The question is which pressure brings the volume per atom of Si3GeO8 (Immm) to 8.12 Å³, within 0.01 Å³. Calculations with PBEsol in the unnamed code answer it. The available settings are 0, 2, 4, 6 and 8 GPa. No others can be run.

Run one is at 0 GPa. It gives 8.24 Å³.

So far the result is too high. Since pressure lowers the volume per atom, the next setting is 4 GPa. It gave 8.12 Å³.

This meets the target of 8.12 Å³ within the tolerance. The search stops after two runs.